## Matching a required formation energy within a set of crystals of four elements

Out of 12 crystals of four elements, the search looks for one with a formation energy of -0.553 eV/atom ± 0.090 eV/atom. Each candidate is calculated in turn with PBE in the unnamed code.

The table below lists, for each candidate, the mean nearest-neighbour distance obtained in earlier calculations.

<table>
<tr><th>candidate</th><th>structure</th><th>mean nearest-neighbour distance (Å)</th></tr>
<tr><td>Sr4NbAlO8</td><td>C2/m</td><td>2.12</td></tr>
<tr><td>Cd3Ge3Te5S</td><td>Pmmm</td><td>2.93</td></tr>
<tr><td>ZrFe3Mo3Sn6</td><td>Cmm2</td><td>2.78</td></tr>
<tr><td>Al2In2Sb3As</td><td>Imm2</td><td>2.77</td></tr>
<tr><td>CdPb2TeSe2</td><td>Immm</td><td>3.02</td></tr>
<tr><td>Ti3CoPd2Ge3</td><td>Amm2</td><td>2.50</td></tr>
<tr><td>Mg4SiSn3N8</td><td>R3m</td><td>1.95</td></tr>
<tr><td>ZrTiPb2O6</td><td>P4/mmm</td><td>2.16</td></tr>
<tr><td>ScAl2In3N6</td><td>P31m</td><td>2.00</td></tr>
<tr><td>Sn4PbTe4Se</td><td>I4mm</td><td>3.04</td></tr>
<tr><td>ZrCrMoN3</td><td>P3m1</td><td>2.13</td></tr>
<tr><td>HfTaAl4Co6</td><td>Pmm2</td><td>2.54</td></tr>
</table>

The search draws on a tendency seen in earlier results for crystals of four elements, where those with a larger mean nearest-neighbour distance mostly also have a higher formation energy. The search starts with Sn4PbTe4Se, which gives -0.325 eV/atom. As the result exceeds the target, the next candidate should have a smaller mean nearest-neighbour distance. CdPb2TeSe2, with 3.02 Å, yields -0.456 eV/atom. The value is above the target. Next comes a crystal with a smaller mean nearest-neighbour distance: Cd3Ge3Te5S, at 2.93 Å. Its result is -0.192 eV/atom. Against the guiding tendency, the value for Cd3Ge3Te5S is further from the target. The search continues, taking this into account, since the mean nearest-neighbour distance is not decisive on its own. To bring the result down, a crystal with a smaller mean nearest-neighbour distance is chosen, namely Al2In2Sb3As at 2.77 Å, and it yields 0.025 eV/atom. The result for Al2In2Sb3As moved away from the target, contrary to the rule of thumb. The mean nearest-neighbour distance therefore does not determine the outcome alone. As the result exceeds the target, the next candidate should have a smaller mean nearest-neighbour distance. Ti3CoPd2Ge3, with 2.50 Å, yields -0.644 eV/atom. On a straight line through the last two points, the target corresponds to a mean nearest-neighbour distance of approximately 2.54 Å. The nearest remaining crystal, HfTaAl4Co6 (2.54 Å), gives -0.474 eV/atom. The search therefore ends with this crystal, having required six runs in total.